Using G0W0@HSE06 in VASP, I searched for the biaxial strain in the (001) plane at which ZnSnAs2 (I-42d) has a band gap of 0.790 eV, to within 0.002 eV. The crystal structures were relaxed beforehand with HSE06, not with the method used here. The available runs cover -1, -0.5, 0, +0.5 and +1 % and nothing in between.

My first calculation is at +0.5 %. It gives 0.714 eV. That is too low, and one run does not tell me which way to go, so I try +1 % next. It gives 0.653 eV. The linear estimate from the last two points is −0.12 %. I take 0 % as the nearest available setting. It gives 0.775 eV. Right direction, but not far enough. At −0.5 % the result is 0.785 eV. Since the last step fell short, I continue to −1 % and get 0.790 eV. This result meets the target within the tolerance, and five runs were enough.